**Screening crystals that contain potassium by effective electron mass**

We look for an effective electron mass of 0.56 mₑ, within 0.01 mₑ, among 10 crystals that contain potassium. The candidates are calculated one after the other with WC, run in FLEUR MaX-R8.1. Before these calculations, each structure had been relaxed with PBE. The minimum direct gap of each candidate has been calculated before. These results are collected below.

| candidate | structure | minimum direct gap (eV) |
|---|---|---|
| K2CuSb | Cmcm | 1.2 |
| K2AgSb | Cmcm | 1.3 |
| K4SnS4 | P-43m | 1.9 |
| KYF4 | R-3m | 7.2 |
| K8Te3Se | Pm-3m | 2.0 |
| K2NaCl3 | I4/mmm | 4.8 |
| K2LiSb | Cmcm | 0.9 |
| K8SeO3 | Pm-3m | 1.4 |
| KBH4 | F-43m | 6.4 |
| CsKICl | R3m | 3.8 |

Earlier results for crystals that contain potassium show that those with a larger minimum direct gap mostly have a larger effective electron mass. We use this to guide the choice. We start the search with K8Te3Se and obtain 0.31 mₑ. The result falls short of the target. So we look for a larger minimum direct gap and take KYF4, with 7.2 eV. Its result is 0.56 mₑ. That value is near enough to the target, and we stop here with this crystal.